We looked for an electron affinity of 4.292 eV, within 0.010 eV, among 8 sheets that contain molybdenum. One candidate at a time was calculated with optB86b-vdW in VASP 6.6.1. The geometries come from an earlier relaxation with PBE+D3(BJ).

The band gap of each candidate is known from earlier calculations and is listed below.

| candidate | form | band gap (eV) |
|---|---|---|
| MoTeS | 2 layers | 0.92 |
| MoS2 | 2 layers | 1.19 |
| WMoSe4 | 3 layers | 0.94 |
| Mo2Se3S | 2 layers | 1.14 |
| WMo2S6 | single layer | 1.73 |
| WMoS4 | 2 layers | 1.23 |
| MoSeS | single layer | 1.68 |
| MoSe2 | single layer | 1.56 |

Earlier results for sheets that contain molybdenum show that those with a larger band gap mostly have a smaller electron affinity. This trend guides the choice of candidates.

1. The first candidate was WMo2S6, with an electron affinity of 4.276 eV.
2. The last result fell short of the target. We therefore moved to a smaller band gap and calculated MoSeS (1.68 eV), obtaining 4.048 eV.
3. For MoSeS, the result went in the wrong direction. The band gap alone therefore does not settle the outcome. With the result below the target, we turned to MoSe2, whose band gap of 1.56 eV is smaller. It yielded 3.916 eV.
4. The result for MoSe2 moved away from the target, against the rule of thumb. So the band gap is not all that counts. Since the value was below the target, we chose a crystal with a smaller band gap. The choice was WMoS4, at 1.23 eV, which gave 4.294 eV.

It is therefore the crystal that was looked for. The search required four runs.